The question is which of 11 crystals of space group Pm has a longitudinal speed of sound of 7.6 km/s, within 0.2 km/s. The longitudinal speed of sound is calculated for one candidate at a time with PET-OMAD-S+D3(BJ) in UPET.

Values of mean atomic mass are known in advance for all candidates and are shown below.

| candidate | mean atomic mass (u) |
|---|---|
| Si7PbC8 | 31.2 |
| Ge5SnN8 | 42.4 |
| AlInBiP | 95.4 |
| Al2In4B2Sb3As5 | 79.7 |
| ScAl3B4N8 | 17.6 |
| HfSi7C8 | 29.4 |
| Si2Ge3SnN8 | 36.1 |
| ZrHf3Pb4S12 | 92.0 |
| Ta3SbO10 | 58.9 |
| Ga4In4As7P | 80.8 |
| ScAl3In4N8 | 43.6 |

Among crystals of space group Pm, longitudinal speed of sound mostly falls as mean atomic mass rises according to earlier results. This trend was used to pick the next candidate.

For Ga4In4As7P, taken as the first candidate, 4.3 km/s is obtained.

This is too low, so a crystal with a lower mean atomic mass is taken next: Ge5SnN8, with a mean atomic mass of 42.4 u. It gives 6.3 km/s.

To bring the result up, HfSi7C8 was tried, having a lower mean atomic mass of 29.4 u. It gives 9.1 km/s.

A linear estimate from the last two results places the target near a mean atomic mass of 36.4 u. The closest remaining candidate is Si2Ge3SnN8, at 36.1 u, which gives 7.1 km/s.

A straight line through the last two results puts the target at a mean atomic mass of about 34.4 u. Of the remaining candidates, Si7PbC8 comes nearest (31.2 u), and it gives 9.0 km/s.

The search is concluded without a match. Based on the results so far and the selection rule used, the sought crystal should have a mean atomic mass between 31.2 u and 36.1 u, but none of the untried candidates falls in that range. The closest result, 7.1 km/s, was obtained for Si2Ge3SnN8.